Search across crystals of space group I-4 for a given density

Which of the 9 crystals of space group I-4 has a density of 4.777 g/cm³, to within 0.080 g/cm³? The density is calculated for one candidate at a time with PET-OMAD-S in UPET 0.3.1. The mean atomic mass of each candidate is already known and is listed below.

```
candidate    mean atomic mass (u)
LiGaSiSe4                      60
Si5GeN8                        23
Zn2SiSnBi4                    139
NaBeAgSnSe4                    72
Al4SbAs2P                      51
Zn2SiSnAs4                     72
AlInCu2Se4                     73
TiSnS4                         49
Zn2SiSnSb4                     96
```

The choice of candidate is guided by earlier results for crystals of space group I-4: in these, the mean atomic mass and density mostly rise together, so a higher mean atomic mass points to a higher density.

First, Al4SbAs2P is calculated, giving 3.605 g/cm³. The last result is short of the target, so the search moves to AlInCu2Se4, which has a higher mean atomic mass (73 u). It returns 5.357 g/cm³. The result lies above the target. We therefore move to a lower mean atomic mass and try LiGaSiSe4 (60 u), which gives 4.133 g/cm³. The result lies below the target. We therefore move to a higher mean atomic mass and try NaBeAgSnSe4 (72 u), which gives 4.826 g/cm³. That matches the target within the tolerance, and the search stops.